Goal: a volume per atom of 18.578 Å³ for Hf2Ge (I4/mcm), within 0.030 Å³, by adjusting the biaxial strain in the (001) plane. Calculations: PBEsol, the unnamed code. The only settings available for runs are -0.75, 0, +0.75 and +1.5 %.

I started at +0.75 %, which gives 18.982 Å³. The result so far is too high. Since stretching a crystal usually gives it more volume, I moved to 0 %, which gives 18.783 Å³. From a linear estimate over the last two runs, the target should be near -0.77 %. The nearest setting I can use is -0.75 %: 18.582 Å³. This lies within the tolerance, which ends the search after three runs.